For NbMo (Cmmm), the question is which thickness of a film with (010) faces gives a density of states near the Fermi level of 0.90 states/eV per atom, to within 0.03 states/eV per atom. It is answered with LDA calculations in VASP 6.6.1. The geometries used were relaxed with PBEsol in advance. The choice of setting is confined to 4.5, 9.1, 13.6 and 18.2 Å.

Starting at 13.6 Å gives 0.80 states/eV per atom.

As the value is too low and the direction is not yet known, the next run is at 9.1 Å. It yields 0.90 states/eV per atom. That meets the target of 0.90 states/eV per atom within the tolerance, and the search stops after two runs.